The search looks for the strain along [110] under uniaxial stress that brings the band gap of PbTe (rock salt) to 0.62 eV within 0.02 eV, using PBEsol calculations in FLEUR. Structure relaxation was done separately, with HSE06. Runs are possible only at 0, +1.5, +3 and +4.5 %.

Starting at 0 %, the result is 0.72 eV.

The value from the first run, made at an end of the range, is too high. The settings left all lie on one side. The next run uses +1.5 % and yields 0.62 eV.

That is close enough to 0.62 eV, and no further runs are made.